Which of these 10 crystals of three elements has an effective electron mass of 0.313 mₑ, within 0.030 mₑ? I calculate the effective electron mass one candidate at a time, with PBEsol in Elk. All structures had been relaxed with PBE first.

Known band gaps of the candidates, from earlier calculations:

```
candidate,structure,band gap (eV)
YNbO4,Cmmm,2.224
B2PN,P3m1,0.299
Ca2NF,P-3m1,1.557
GaInP2,R3m,0.462
ScInN2,P4/mmm,0.342
ScH2F,P4/mmm,2.041
Al2AsP,R3m,1.297
CaHfO3,cubic perovskite,3.590
TiSiO4,Cmmm,1.018
ScInN2,P4/nmm,0.483
```

Earlier results for crystals of three elements show that those with a larger band gap mostly have a larger effective electron mass. I use this to choose candidates.

1. I start with GaInP2. Its effective electron mass comes out at 0.057 mₑ.
2. Below target. The next choice is Al2AsP, with a larger band gap of 1.297 eV, giving 0.319 mₑ.

This is the crystal I was looking for.